# Control of volume per atom in WMoSe4 (P-6m2) by biaxial strain in the (0001) plane

Problem: determine the biaxial strain in the (0001) plane that gives WMoSe4 (P-6m2) a volume per atom of 20.213 Å³ ± 0.040 Å³. Method: PBE+D3(BJ), as run in GPAW 26.7.0. Only the settings 0, +0.75, +1.5 and +2.25 % can be computed.

We begin at +0.75 %, which yields 19.979 Å³.
The value so far is too low. Since stretching a crystal usually gives it more volume, the next setting is +2.25 %, which gives 20.462 Å³.
A linear estimate gives about +1.48 %. The next run uses the nearest available setting, +1.5 %, and yields 20.220 Å³.
Since this value is within the tolerance, no further run is needed. In total, the search took three runs.